Here is the question. Which of these 13 crystals that contain indium has a band gap of 1.397 eV, within 0.060 eV? We calculate the band gap one candidate at a time, with PBEsol in VASP.

Earlier calculations already give the mean nearest-neighbour distance for each candidate. The table shows them.

| candidate | mean nearest-neighbour distance (Å) |
|---|---|
| Sc3Al2InN6 (Amm2) | 2.0082 |
| AlGa4In3As8 (Pm) | 2.4858 |
| AlGaInSb3 (I4mm) | 2.7376 |
| Zr2InSi (P6_3/mmc) | 2.7209 |
| AlGaIn8As10 (Cm) | 2.5643 |
| Ga3In2As3P2 (Imm2) | 2.4489 |
| AlGaInP3 (C222_1) | 2.3963 |
| TaVIn2O8 (Amm2) | 1.8319 |
| LaIn2 (Imma) | 3.0630 |
| InCu (WC type) | 2.7271 |
| Y2In3BN6 (Cm) | 1.9978 |
| Sc5GaInN7 (Cm) | 2.1991 |
| ZnIn2Se4 (Aem2) | 2.5185 |

For crystals that contain indium, a larger mean nearest-neighbour distance mostly goes with a smaller band gap. That is what earlier results show. So it guides which candidate we pick. The first candidate is AlGaInSb3. Its band gap comes out at 0.000 eV. The result is too low, so the next mean nearest-neighbour distance should be smaller. AlGaInP3 has 2.3963 Å. It gives 1.452 eV. This meets 1.397 eV within the tolerance. So the search has found its crystal.